Target: a defect formation energy of 1.59 eV, within 0.07 eV, among 12 tin vacancies. Candidates are computed in turn with PBEsol in GPAW.

The table lists the outward shift of the neighbours of each candidate, as known from earlier calculations.

<table>
<tr><th>candidate</th><th>crystal structure</th><th>defect</th><th>mean outward shift of neighbours (Å)</th></tr>
<tr><td>Sn2SeS3</td><td>Imm2</td><td>Sn vacancy (next to 5 S and 1 Se), cell of 23 atoms</td><td>-0.367</td></tr>
<tr><td>Si5Sn3</td><td>Amm2</td><td>Sn vacancy (next to 3 Si and 1 Sn), cell of 31 atoms</td><td>-0.611</td></tr>
<tr><td>SiGe2Sn</td><td>R3m</td><td>Sn vacancy, cell of 27 atoms</td><td>-0.541</td></tr>
<tr><td>Si4Ge3Sn</td><td>Cm</td><td>Sn vacancy, cell of 31 atoms</td><td>-0.431</td></tr>
<tr><td>MgCu4Sn</td><td>F-43m</td><td>Sn vacancy, cell of 23 atoms</td><td>-0.048</td></tr>
<tr><td>GeSnSe4</td><td>I-4</td><td>Sn vacancy, +0.8% biaxial strain in the (001) plane, cell of 29 atoms</td><td>-0.540</td></tr>
<tr><td>Si3Ge2Sn</td><td>P3m1</td><td>Sn vacancy, cell of 23 atoms</td><td>-0.506</td></tr>
<tr><td>Ge2Sn3C</td><td>P3m1</td><td>Sn vacancy (next to 1 C), cell of 23 atoms</td><td>-0.104</td></tr>
<tr><td>SnSeS</td><td>–</td><td>Sn vacancy (next to 4 S and 2 Se), sheet, cell of 26 atoms</td><td>0.349</td></tr>
<tr><td>Ge6SnC</td><td>P3m1</td><td>Sn vacancy, cell of 31 atoms</td><td>0.369</td></tr>
<tr><td>Ge3Sn</td><td>P3m1</td><td>Sn vacancy (next to 1 Ge and 3 Sn), cell of 35 atoms</td><td>-0.569</td></tr>
<tr><td>Ge5Sn</td><td>Cm</td><td>Sn vacancy (site 2 of 2), cell of 35 atoms</td><td>-0.522</td></tr>
</table>

Earlier results for tin vacancies show that a larger outward shift of the neighbours mostly goes with a higher defect formation energy, which guides the choice.

First up is the Sn vacancy in Ge6SnC, at 3.36 eV.

To come down, the next choice is the Sn vacancy in Sn2SeS3, whose outward shift of the neighbours of -0.367 Å is smaller. It gives 2.95 eV.

The result is too high. Next comes the Sn vacancy in Ge3Sn, whose outward shift of the neighbours is smaller (-0.569 Å). It gives 0.14 eV.

From the last two results, a straight line points to an outward shift of the neighbours near -0.465 Å. The Sn vacancy in Si4Ge3Sn is nearest among those left, with -0.431 Å, and gives 2.30 eV.

Linear estimate: an outward shift of the neighbours of about -0.476 Å. Nearest remaining candidate the Sn vacancy in Si3Ge2Sn (-0.506 Å), result 1.63 eV.

This crystal is the one the search was looking for.